Task: search 13 crystals that contain gallium for a minimum direct gap of 0.48 eV within 0.04 eV, running PBE+D4 in VASP for one candidate at a time. The geometries come from an earlier relaxation with another method, PBE+D3(BJ).

The candidates, with their known mean atomic mass:

| candidate | mean atomic mass (u) |
|---|---|
| GaSe (P6_3/mmc) | 74.3 |
| Ga2SeS (C2/m) | 62.6 |
| Ga3InTe4 (P3m1) | 104.3 |
| GaIn2Se2S (Cm) | 81.6 |
| GaS (P-6m2) | 50.9 |
| Ga3InSe3S (P3m1) | 74.1 |
| Ga4TeSe2S (P3m1) | 74.6 |
| Ga4TeSe3 (P3m1) | 80.4 |
| Ga5In3TeSe7 (Cm) | 85.8 |
| GaInS2 (R3m) | 62.2 |
| Ga3InSe4 (P3m1) | 80.0 |
| GaSe (P-6m2) | 74.3 |
| GaS (R-3m) | 50.9 |

For crystals that contain gallium, earlier results show that those with a higher mean atomic mass mostly have a smaller minimum direct gap, so the choice follows mean atomic mass.

We start with GaIn2Se2S: 0.62 eV.

Too high, so the next pick has a higher mean atomic mass: Ga5In3TeSe7, 85.8 u, giving 0.46 eV.

This crystal meets the tolerance and ends the search.